### Tuning the in-plane stress of BaMn2As2 (I4/mmm) by biaxial strain in the (100) plane

Target: an in-plane stress of -1.049 GPa for BaMn2As2 (I4/mmm), within 0.200 GPa. Calculations with PBEsol in VASP search over biaxial strain in the (100) plane. Available settings for runs: -2, -1, +1 and +2 %, and none in between.

At +2 %, the result is 2.187 GPa. Because more stretching needs more tensile stress, a value that is too high points to -1 %. That setting gives -1.163 GPa.

That meets the target of -1.049 GPa within tolerance. The search stops here, after two runs. By interpolation, about -0.90 % would give exactly -1.049 GPa.